The search covers 17 films with (110) faces. Target: a surface energy of 0.7 J/m², within 0.1 J/m². Each run is one PET-OMat-S calculation in UPET 0.3.1 for one candidate. We already know the mean nearest-neighbour distance of every candidate from earlier calculations. Here they are.

```
candidate        crystal structure    film  mean nearest-neighbour distance (Å)
GaIr(110)                CsCl type  10.8 Å                               2.5879
FeCoB(110)                    Fmmm   7.2 Å                               2.0234
NbN(110)                    I4_1md   6.2 Å                               2.1561
MnFe2Co(110)                  P4mm   8.0 Å                               2.4066
Fe2CoCu(110)                  Pmmm   8.3 Å                               2.4507
Pb5Se4S(110)                I4/mmm   9.1 Å                               2.9925
NiAs2(110)                fluorite   8.3 Å                               2.4293
ZnGeP2(110)                  I-42d   7.8 Å                               2.3237
BaLi4N2(110)              I4_1/amd   6.8 Å                               2.0155
CaHfZnIr(110)                F-43m   9.4 Å                               2.7197
InP(110)               zinc blende   4.2 Å                               2.5162
MgNiBi(110)           half-Heusler  11.1 Å                               2.6331
HfTiNi2Sn2(110)             Pmn2_1  11.5 Å                               2.5323
AuSn(110)                   P4/mmm   9.7 Å                               3.0354
FeCo2NiB2(110)                Fmm2   3.6 Å                               1.9606
Sc4InN5(110)                I4/mmm   9.0 Å                               2.2047
RuMoSi(110)           half-Heusler   4.1 Å                               2.3776
```

Among films with (110) faces, earlier results link mean nearest-neighbour distance and surface energy: those with a larger mean nearest-neighbour distance mostly have a lower surface energy. This helps us pick.

First candidate: MnFe2Co(110). Result: 2.4 J/m². Above the target. Next candidate: Pb5Se4S(110), with a larger mean nearest-neighbour distance of 2.9925 Å. Result: 0.2 J/m². Below the target. Next candidate: CaHfZnIr(110), with a smaller mean nearest-neighbour distance of 2.7197 Å. Result: 0.5 J/m². From a straight line through the two most recent points, a mean nearest-neighbour distance of about 2.5378 Å is expected to meet the target. Among those left, HfTiNi2Sn2(110) (2.5323 Å) is nearest, and its result is 1.9 J/m². A straight line through the last two results reaches the target at a mean nearest-neighbour distance near 2.6929 Å. The closest candidate still left is MgNiBi(110) (2.6331 Å), which gives 0.8 J/m². That matches the target. The search stops here.